# AlBN2 (P3m1): finding the biaxial strain in the (10-10) plane for a given density

Find the biaxial strain in the (10-10) plane that brings the density of AlBN2 (P3m1) to 3.26 g/cm³ within 0.01 g/cm³. Calculations use AM05 in SIESTA. The available settings are -2.4, -1.2, 0, +1.2 and +2.4 %. Runs cannot be performed anywhere else.

At 0 % the result is 3.31 g/cm³. At present the value is too high. It is known that stretching a crystal usually lowers its density, so the search moves to +2.4 %. This gives 3.20 g/cm³. A linear estimate from the last two runs puts the target near +1.1 %. We take the closest setting, +1.2 %, and obtain 3.26 g/cm³. That lies within the tolerance, and the search is complete after three runs.